Among 13 crystals of space group Amm2, one is sought whose effective hole mass equals 1.345 mₑ to within 0.070 mₑ. Candidates are calculated one by one with r2SCAN in the unnamed code. Earlier calculations provide the following minimum direct gap for the candidates.

```
candidate   minimum direct gap (eV)
MgZnCd2Te4                      1.5
ScTaPb2O6                       3.4
ScNbPb2O6                       3.2
ScVPb2O6                        2.6
ZrTiPb2O6                       2.7
AlGa2InSb4                      0.4
SnPN3                           2.0
CsCN                            5.7
ZrWO5                           0.8
KLaHf2O6                        4.3
BaCaTi2O6                       2.9
Al2In2BiP3                      0.4
Hf3SnO8                         3.8
```

The choice is guided by earlier results for crystals of space group Amm2. In these, a larger minimum direct gap mostly accompanies a larger effective hole mass.

Starting with ScTaPb2O6, the result is 0.613 mₑ. Since the value is too low, the search moves to a larger minimum direct gap. KLaHf2O6, with 4.3 eV, gives 1.407 mₑ. The target was 1.345 mₑ. This crystal meets it within the tolerance, so the search stops here.